We want to know the biaxial strain in the (0001) plane at which Zr2AlC (P6_3/mmc) has a volume per atom of 16.55 Å³, to within 0.04 Å³. The runs below were done with PBEsol in VASP 6.6.1. Results can be looked up for the settings -3, -2, -1 and 0 %, but not for any intermediate setting.

A first calculation at 0 % yields 17.03 Å³. We know that stretching a crystal usually gives it more volume. With the value too high, the next run uses −2 % and gives 16.54 Å³. With this result the target of 16.55 Å³ is met, and the search ends.